The aim here is to find the biaxial strain in the (001) plane at which GeO2 (rutile) attains a volume per atom of 9.414 Å³, to within 0.020 Å³. The answer comes from calculations with rigid-ion Morse, run in LAMMPS 22 Jul 2025. Calculations are available only at the following settings: -1.6, -0.8, 0, +0.8 and +1.6 %.

At +0.8 %, the starting point, the calculation returns 9.507 Å³. It is well established that stretching a crystal usually gives it more volume. As the current result was too high, the setting 0 % was the sensible next choice, and it returned 9.404 Å³. This meets the target within the tolerance, and two runs were needed in all. If the value is interpolated between runs, 9.414 Å³ itself corresponds to roughly +0.078 %.